Finding the biaxial strain in the (001) plane that gives VRh2Sn (I4/mmm) a target density

The task is to find the biaxial strain in the (001) plane at which VRh2Sn (I4/mmm) has a density of 10.270 g/cm³, within 0.007 g/cm³. Calculations with r2SCAN in VASP provide the answer. You can run the calculation only at -0.5, 0, +0.5 and +1 %.

A first calculation at 0 % gives 10.226 g/cm³. The current value is too low. From physics we know that stretching a crystal usually lowers its density, so -0.5 % is the sensible next choice. It yields 10.274 g/cm³. This lies within the tolerance, so the search stops.